Share of Al replaced by In as a handle on the density of ScAl3O6 (Cm)

Task: find the share of Al replaced by In at which the density of ScAl3O6 (Cm) reaches 3.865 g/cm³, within 0.100 g/cm³. Each trial is an SCAN calculation in VASP. The settings that can be run are 0, 33.3, 66.7 and 100 %, and nothing in between.

A first calculation at 33.3 % yields 4.661 g/cm³. At this point the result is too high, but one run cannot show the direction. A second run at 100 % yields 6.262 g/cm³.

Next, a linear estimate from the last two runs gives about 0 %, so the run is made at 0 %. It gives 3.836 g/cm³. The target of 3.865 g/cm³ is now met within the tolerance, and the search is complete.